The goal here is to find, among 11 crystals of space group I4/mcm, a crystal with a maximum zone-centre phonon frequency without LO shift of 758.2 cm⁻¹, within 20.0 cm⁻¹. Each candidate is calculated separately with PBE in the unnamed code. From earlier calculations, the candidates have the following values of volume per atom.

```
candidate  volume per atom (Å³)
MnGe2                    14.798
ZnPbTe2                  29.008
ZnPbS2                   21.490
InRuSn4                  23.971
BePbS2                   19.591
ZnPbSe2                  24.168
KSn2Cl5                  29.657
KBa4P3O                  29.957
SrSnO3                   13.706
YAlO3                    10.300
LaScO3                   13.404
```

The choice of candidate is guided by earlier results for crystals of space group I4/mcm, in which a larger volume per atom mostly came with a lower maximum zone-centre phonon frequency without LO shift.

First, we calculate KBa4P3O. The result is 374.8 cm⁻¹. The value lies below the target. We therefore choose a crystal with a smaller volume per atom, namely MnGe2 (14.798 Å³), which gives 305.7 cm⁻¹. The result for MnGe2 went the wrong way, despite the rule of thumb. The volume per atom alone does not settle the question, so we keep searching. Since the result is below the target, we look for a smaller volume per atom. YAlO3, at 10.300 Å³, gives 766.1 cm⁻¹. This crystal is the one we were looking for, so the search ends after three runs.